The goal is the strain along [11-20] under uniaxial stress at which GaAlSb2 (P3m1) has a uniaxial stress of -1.043 GPa, to within 0.100 GPa. Each run uses PBEsol in VASP. Only -1.5, -0.75, +0.75 and +1.5 % are open to calculation.

Start at -1.5 %. This gives -1.279 GPa.

The value so far is too low. Since more stretching needs more tensile stress, the next setting is +0.75 %. It gives 0.592 GPa.

The target lies between the results at -1.5 % and +0.75 %. So we try -0.75 %, between them. It gives -0.630 GPa.

-1.5 % and -0.75 % are neighbours, and the target of -1.043 GPa falls between their results. Neither is close enough. The better of the two is -1.5 %, at -1.279 GPa. Between them, a straight line crosses -1.043 GPa at about -1.23 %.